The task is to pick out, from 9 crystals of four elements, one that has a longitudinal speed of sound of 7.606 km/s within 0.200 km/s. We calculate the longitudinal speed of sound for a single candidate at a time with PBEsol, run in VASP. The volume per atom of each candidate is already known from earlier calculations, and the table below lists it.

```json
[
  {"candidate": "Si2GePbO8", "structure": "C2/m", "volume per atom (Å³)": 9.6},
  {"candidate": "LaLuV2O8", "structure": "I-4m2", "volume per atom (Å³)": 13.7},
  {"candidate": "SrGaGeH", "structure": "P3m1", "volume per atom (Å³)": 18.6},
  {"candidate": "Cd4TeSe2S", "structure": "P-42m", "volume per atom (Å³)": 28.7},
  {"candidate": "Ba2FeTeO6", "structure": "Fm-3m", "volume per atom (Å³)": 13.6},
  {"candidate": "AlInBiP", "structure": "P3m1", "volume per atom (Å³)": 28.4},
  {"candidate": "SrCaRu4P4", "structure": "Cmmm", "volume per atom (Å³)": 16.5},
  {"candidate": "BeAl2SiN4", "structure": "I-42m", "volume per atom (Å³)": 9.4},
  {"candidate": "Ga2CuAgSe4", "structure": "I-4", "volume per atom (Å³)": 22.9}
]
```

Earlier results for crystals of four elements show that those with a larger volume per atom mostly have a lower longitudinal speed of sound, and we can use this to guide our choice.

1. A first calculation for Ga2CuAgSe4 gives 4.139 km/s.
2. This is too low, so we next try a crystal with a smaller volume per atom: Ba2FeTeO6, whose volume per atom is 13.6 Å³. It gives 5.996 km/s.
3. Since the result is too low, the next candidate should have a smaller volume per atom. BeAl2SiN4, at 9.4 Å³, gives 11.028 km/s.
4. Since the result is too high, the next candidate should have a larger volume per atom. Si2GePbO8, at 9.6 Å³, gives 7.696 km/s.

That is close enough to 7.606 km/s, which makes this crystal the one we wanted. We needed four runs to find it.